## Finding the biaxial strain in the (001) plane that gives Li2O (antifluorite) a chosen density

We want to know the biaxial strain in the (001) plane at which Li2O (antifluorite) has a density of 2.175 g/cm³, to within 0.006 g/cm³. The runs below were done with PBEsol in VASP. Results can be looked up for the settings -3, -2, -1 and 0 %, but not for any intermediate setting.

The search begins with a run at 0 %. The result is 2.058 g/cm³.

The value so far is too low. Since stretching a crystal usually lowers its density, the next run moves to -1 %, which gives 2.096 g/cm³.

A linear estimate from the last two runs puts the target near -3.1 %. We use the closest available setting, -3 %, and get 2.173 g/cm³.

With this result the target of 2.175 g/cm³ is met, and the search ends.